Which biaxial strain in the (0001) plane puts the strain normal to the plane of Ca2AlCd2As (P-6) at 0.952 %, allowing 0.100 % either way? Runs with PBEsol in VASP provide the answer. Runs were possible at a fixed set of values, namely -1, -0.5, +0.5 and +1 %.

We start at +1 %. The result is -1.005 %.

A known effect guides the next step: a crystal that is stretched in a plane usually gets thinner across it. The value so far is too low. So the search moves to -0.5 %. That run gives 0.451 %.

A linear estimate from the last two runs puts the target near -1.02 %. We run at -1 %, the nearest setting. The result is 0.930 %.

This result is close enough to the target of 0.952 %. The search is over after three runs.